## Screening crystals of space group Cm by formation energy

Which of 9 crystals of space group Cm had a formation energy of -0.26 eV/atom, within 0.03 eV/atom? We calculated one candidate after another with r2SCAN+D3(BJ)-ATM in the unnamed code.

From earlier calculations, the candidates had the following values of volume per atom:

```
candidate,volume per atom (Å³)
NbW2CN2,10.41
Zn3SeS2,20.35
Hg3SeS2,26.84
GaIn3Se4,28.50
Bi2Sb2Te3Se3,31.14
Nb2Br5Cl3,27.76
B6PN5,6.78
NbMoSe4,21.30
In3BiTe5Se,30.89
```

For crystals of space group Cm, a larger volume per atom had mostly come with a higher formation energy in earlier results, so the search followed that trend.

1. The formation energy of In3BiTe5Se, the first candidate, was -0.32 eV/atom.
2. The value fell short of the target, so we moved to a larger volume per atom and took Bi2Sb2Te3Se3 (31.14 Å³), which gave -0.24 eV/atom.

That matched the target of -0.26 eV/atom, so the search stopped after two runs.